Al2Ni (C2/m), mean nearest-neighbour distance. Want 2.477 Å, within 0.002 Å. Will scan biaxial strain in the (001) plane. PET-OMat-S calculations in UPET 0.3.1. The available settings are -2.25, -1.5, -0.75 and 0 %. Nothing in between can be run.

Run 1, at -1.5 %, gives 2.488 Å. Value too high at this point. Stretching a crystal usually moves its atoms apart, so we try -2.25 % next. The run gives 2.477 Å. This is within the tolerance of the target. The search ends.